We look for the biaxial strain in the (001) plane at which C (diamond) has an isotopically pure lattice thermal conductivity at 300 K of 2926.71 W/(m K), within 40.00 W/(m K). All runs use PBEsol in VASP 6.6.1. Calculations can be run at -1.6, -0.8, 0, +0.8 and +1.6 % and at no other settings.

At 0 %, the first run gives 3205.65 W/(m K). Too high. One point gives no direction, so the second run is at +0.8 %, giving 3034.89 W/(m K). A straight line through the last two results meets the target at about +1.31 %, so we run at the nearest available setting, +1.6 %, and get 2835.91 W/(m K). No setting meets the target. +0.8 % and +1.6 % are neighbours and bracket 2926.71 W/(m K), yet both miss the tolerance. Closest: +1.6 %, at 2835.91 W/(m K). Linear interpolation places the target near +1.23 %.

The table lists every run above in the order it was made.

```
strain (%)  lattice thermal conductivity at 300 K, single isotopes (W/(m K))
0                                                                    3205.65
0.8                                                                  3034.89
1.6                                                                  2835.91
```